The aim is to find the uniaxial strain along z at which TiO2 (rutile) has a pressure of -4.92 GPa, to within 0.30 GPa. The runs use PBEsol in the unnamed plane-wave code. The available settings are +0.6, +1.2, +1.8, +2.4 and +3 %, and no others.

The first run, at +2.4 %, gives -6.19 GPa. The value so far is too low. Since stretching a crystal lowers the pressure in it, the next setting to try is +1.8 %. It gives -4.72 GPa.

This meets the target, and we stop. An interpolation between the runs suggests that -4.92 GPa is hit exactly at about +1.882 %.